Which of 14 crystals of two elements has a maximum zone-centre phonon frequency without LO shift of 253 cm⁻¹, within 4 cm⁻¹? Candidates are calculated one by one with MACE-MPA-0 in MACE.

Candidates with their known mean atomic mass:

```
candidate            mean atomic mass (u)
Cu3Pd (I4/mmm)                         74
Zr2Ga (I4/mcm)                         84
CoNi3 (Cu3Au type)                     59
ZrIr3 (Cu3Au type)                    167
GaNi3 (Cu3Au type)                     61
Ti2Ta (Cmcm)                           92
AlAg (Pmmn)                            67
ZrZn2 (cubic Laves)                    74
FePd3 (Pmmm)                           94
Ni2Cu3 (Immm)                          62
AlCd (Fd-3m)                           70
Ti2In (P6_3/mmc)                       70
Ta2Mo3 (Fmmm)                         130
Co3Pd2 (C2/m)                          78
```

The choice follows a trend seen before in crystals of two elements. A higher mean atomic mass there mostly means a lower maximum zone-centre phonon frequency without LO shift.

Run 1, ZrZn2: 190 cm⁻¹. This lies below the target. A crystal with a lower mean atomic mass is tried next: CoNi3, at 59 u. The result is 261 cm⁻¹. Line through the last two results: mean atomic mass ≈ 61 u. Nearest candidate left is GaNi3 at 61 u. It gives 252 cm⁻¹. Target met. This crystal ends the search after three runs.